In this exercise, the density of 14 crystals that contain manganese is calculated one candidate at a time, using SevenNet-l3i5 in SevenNet 0.13.0, until one comes within 0.10 g/cm³ of 11.38 g/cm³. The following table gives the known mean atomic mass for each candidate.

```
candidate     structure  mean atomic mass (u)
Mn2CoNi            P2/m                    57
MnAlNi         P6_3/mmc                    47
Mn2Fe2Ni11Pd       Amm2                    61
Mn3Co3Sn2          P4mm                    72
Ba3SrMn4O12       P-3m1                    46
ZrHfMn2Si2        P-62m                    73
MgMnCo2Ag2       P2_1/m                    69
MnHg          CsCl type                   128
Mn2RuSi           F-43m                    60
MnFe3CoPd3         Pmm2                    75
Mn2InB2            Cmmm                    49
MnCdS2           Pmn2_1                    58
La2MnCoSiGe        Pmm2                    82
MnFeCo6Si8           R3                    43
```

Previous work on crystals that contain manganese shows that a higher mean atomic mass mostly comes with a higher density, which gives us a sensible order in which to try the candidates.

1. The search begins with Mn2InB2, for which the result is 7.62 g/cm³.
2. Since the value is too low, we try La2MnCoSiGe, whose mean atomic mass is higher at 82 u. The result is 6.62 g/cm³.
3. Contrary to the rule of thumb, La2MnCoSiGe takes us further from the target. Clearly the mean atomic mass does not decide everything, but we carry on. Since the value is too low, we try MnHg, whose mean atomic mass is higher at 128 u. The result is 11.45 g/cm³.

The target of 11.38 g/cm³ is met within the tolerance, so this is the crystal we wanted.